**Exercise: finding a wanted ionisation energy among single layers**

Our target is an ionisation energy of 6.10 eV, with a tolerance of 0.10 eV. The candidates are 11 single layers. We compute their ionisation energies one by one with PBE+D3(BJ) in Quantum ESPRESSO. We already know the band gap for every candidate from earlier calculations. They are collected in the following table.

```
candidate	band gap (eV)
CdF2	3.815
BSb	0.324
GeSn3Se8	0.418
CdGeCl6	2.587
ZnBi2Se4	0.861
LiClO4	5.887
Sb4Te4SeS	0.726
ZnCdBr2Cl2	3.522
BiSbBr6	2.574
InCuP2Se6	0.597
CaCdCl4	4.105
```

Earlier results give us a guide for single layers. The band gap and the ionisation energy mostly rise together in them. So a larger band gap points to a higher ionisation energy. First we take CdGeCl6. Its ionisation energy is 7.71 eV. Too high. Next comes InCuP2Se6, with a smaller band gap of 0.597 eV. It yields 4.99 eV. From the last two points, a straight line predicts a band gap of roughly 1.409 eV. The nearest remaining crystal is ZnBi2Se4, with 0.861 eV. It yields 5.54 eV. The result falls short of the target. The next candidate should have a larger band gap. We take BiSbBr6, whose band gap is 2.574 eV, and obtain 6.76 eV. Step one is to fix the range. By the search rule and the results so far, the band gap of the wanted crystal lies between 0.861 eV and 2.574 eV. Step two is to compare the untried candidates with this range. No candidate falls within it. The closest result stays with ZnBi2Se4, at 5.54 eV.